### Searching crystals that contain molybdenum for a given formation energy

This search goes through 8 crystals that contain molybdenum for a formation energy of -0.53 eV/atom, within 0.07 eV/atom. vdW-DF-C09 calculations in SIESTA treat one candidate at a time. From earlier calculations, the volume per atom is known for every candidate:

\begin{tabular}{lrr}
\hline
candidate & structure & volume per atom (Å³) \\
\hline
HfNbMoN3 & Imm2 & 10.85 \\
LiMo3S6 & P-3m1 & 16.11 \\
WMoO4 & P-6m2 & 11.29 \\
Re3MoO12 & P4/mmm & 13.31 \\
LiMo3Se6 & P-3m1 & 18.93 \\
FeMoBiP & Pm & 16.64 \\
In2MoO6 & P-31m & 11.97 \\
LiMo3Te6 & P-3m1 & 23.63 \\
\hline
\end{tabular}

Earlier results for crystals that contain molybdenum suggest that a larger volume per atom usually comes with a higher formation energy. The search uses this.

WMoO4 comes first. Its formation energy is -2.19 eV/atom. Since the value is too low, LiMo3Se6 is tried next for its larger volume per atom of 18.93 Å³. It gives -0.54 eV/atom. This is the crystal that was looked for, so the search ends.